Calculations with PBEsol, run in the unnamed plane-wave code, are used here to find the biaxial strain in the (001) plane that brings the volume per atom of ZrZn4Sb2As2 (P4/mmm) to 21.3 Å³ within 0.1 Å³. The search is confined to -3, -1.5, 0, +1.5 and +3 %, as these are the only settings at which runs can be made.

At 0 %, the starting point, the result is 21.8 Å³. It is well established that stretching a crystal usually gives it more volume. Given that the current value is too high, -1.5 % is the natural next choice, and it yields 21.3 Å³. That meets the target within the tolerance, so no further runs are needed.